This search runs through 13 crystals of three elements one at a time, calculating the volume per atom with PBE in VASP, until one gives 10.776 Å³ within 0.600 Å³.

The candidates and their known mean atomic masses:

| candidate | mean atomic mass (u) |
|---|---|
| Fe2Ni3Pt3 (Cmmm) | 109.1 |
| Sr2PbO4 (Pbam) | 63.8 |
| CdFeO2 (Pmmm) | 50.1 |
| MgPtSe2 (C2/m) | 94.3 |
| AlIn5N6 (R3) | 57.1 |
| Mg2In2O5 (C2/m) | 39.8 |
| Cd6AgAu (R-3m) | 122.4 |
| Si3Ge9Sn4 (Cm) | 75.8 |
| FeNiO2 (P2/m) | 36.6 |
| Co2NiW3 (P-3m1) | 121.3 |
| TiSn3O8 (R-3) | 44.3 |
| Al2SbP (Pmn2_1) | 51.7 |
| TiAlC2 (R-3m) | 24.7 |

For crystals of three elements, earlier results link a higher mean atomic mass to a larger volume per atom in most cases. Candidates are chosen with this in mind.

1. For TiAlC2, the first candidate, the volume per atom is 10.022 Å³.
2. This is too low, so the next candidate has a higher mean atomic mass: FeNiO2, with 36.6 u. It gives 9.618 Å³.
3. With FeNiO2, the value moved away from the target instead of toward it. The mean atomic mass is only a rough guide. The search proceeds. Since the value is below the target, the search moves to a higher mean atomic mass. TiSn3O8, at 44.3 u, yields 11.096 Å³.

The crystal meets the criterion, so no further candidate is needed. Total: three runs.